## Matching a target maximum zone-centre phonon frequency without LO shift within a set of crystals of two elements

We want to find, among 13 crystals of two elements, one whose maximum zone-centre phonon frequency without LO shift is 296 cm⁻¹ to within 10 cm⁻¹. Each candidate is calculated in turn with PBE+D3 in Quantum ESPRESSO.

Earlier calculations already give the mean nearest-neighbour distance of each candidate, as listed in the table below.

<table>
<tr><th>candidate</th><th>mean nearest-neighbour distance (Å)</th></tr>
<tr><td>InP (zinc blende)</td><td>2.57</td></tr>
<tr><td>MgBr2 (CdI2 type)</td><td>2.69</td></tr>
<tr><td>MgS (rock salt)</td><td>2.60</td></tr>
<tr><td>InAs (zinc blende)</td><td>2.65</td></tr>
<tr><td>LiF (rock salt)</td><td>2.00</td></tr>
<tr><td>BaIn2 (P4/nmm)</td><td>3.28</td></tr>
<tr><td>KCl (rock salt)</td><td>3.19</td></tr>
<tr><td>Mg2Sn (antifluorite)</td><td>2.92</td></tr>
<tr><td>CaSe (rock salt)</td><td>2.95</td></tr>
<tr><td>AlP (wurtzite)</td><td>2.37</td></tr>
<tr><td>AgI (rock salt)</td><td>3.03</td></tr>
<tr><td>Mg2Pb (antifluorite)</td><td>2.96</td></tr>
<tr><td>GaN (zinc blende)</td><td>1.96</td></tr>
</table>

Earlier results for crystals of two elements show that those with a larger mean nearest-neighbour distance mostly have a lower maximum zone-centre phonon frequency without LO shift, and this guides which candidate to try next.

A first calculation for Mg2Pb gives a maximum zone-centre phonon frequency without LO shift of 201 cm⁻¹.

Because the result is too low, we choose InAs next, whose mean nearest-neighbour distance of 2.65 Å is smaller. Its value is 206 cm⁻¹.

Below target. A candidate with a smaller mean nearest-neighbour distance is taken: AlP, mean nearest-neighbour distance = 2.37 Å, giving 435 cm⁻¹.

The linear estimate from the last two results is a mean nearest-neighbour distance of about 2.54 Å, so we take InP, whose mean nearest-neighbour distance of 2.57 Å is nearest among those left. It gives 292 cm⁻¹.

That does it: InP comes out at 292 cm⁻¹, within the tolerance of the target, after four runs altogether.